Screening of crystals of space group P3m1 that contain phosphorus for a prescribed c-axis thermal expansion coefficient at 300 K

Objective: identify which of 15 crystals of space group P3m1 that contain phosphorus has a c-axis thermal expansion coefficient at 300 K of 3.6 ×10⁻⁶/K, within 0.1 ×10⁻⁶/K. The c-axis thermal expansion coefficient at 300 K is calculated for one candidate at a time with PBEsol in VASP. Earlier calculations give the following values of Debye temperature for the candidates.

```
candidate  elastic Debye temperature (K)
Ga3AsP2                            395.2
AlIn3P4                            324.9
Al4AsP3                            474.7
Al2InAsP2                          376.9
Al2AsP                             434.8
Ga2AsP                             374.3
GaAlP2                             465.9
AlBSbP                             463.1
Al2GaP3                            489.6
AlGaBP3                            553.3
In3P2N                             287.9
InBPN                              532.8
AlGa2SbP2                          352.3
In3AsP2                            273.6
GaBPN                              752.1
```

Among crystals of space group P3m1 that contain phosphorus, a higher Debye temperature has mostly gone with a smaller c-axis thermal expansion coefficient at 300 K in earlier results. The next candidate is chosen on this basis. Candidate 1: Ga2AsP. Calculated c-axis thermal expansion coefficient at 300 K: 5.6 ×10⁻⁶/K. Since the value exceeds the target, the search moves to a higher Debye temperature. AlGaBP3, at 553.3 K, gives 1.9 ×10⁻⁶/K. The two most recent results, on a straight line, reach the target at a Debye temperature of approximately 471.1 K. Calculated next: Al4AsP3 (474.7 K), with 2.5 ×10⁻⁶/K. Below target. Selecting a lower Debye temperature: Al2InAsP2, Debye temperature 376.9 K, result 3.6 ×10⁻⁶/K. This crystal is the one sought, and the search ends.